Which pressure brings W3Se4O5 (Amm2) to the desired volume per atom

I looked for the pressure at which W3Se4O5 (Amm2) has a volume per atom of 21.4 Å³, allowing 0.1 Å³ either way, using rev-vdW-DF2 in VASP 6.6.1. Runs are possible only at the following settings: 0, 0.5, 1, 1.5 and 2 GPa.

At 0 GPa, the first calculation gave 22.4 Å³. With the result too high, I relied on the fact that pressure lowers the volume per atom. That points towards 0.5 GPa, which gave 22.0 Å³. Since the last step helped but did not go far enough, I continued to 1 GPa, which gave 21.7 Å³. The last two runs, joined by a straight line, suggest about 1.50 GPa. At 1.5 GPa, the nearest setting available, the result was 21.4 Å³. As this is within the tolerance, no further runs were needed. The search took four runs in total.

Below is a table of all the runs mentioned, kept in their original order.

```
pressure (GPa)	volume per atom (Å³)
0	22.4
0.5	22.0
1	21.7
1.5	21.4
```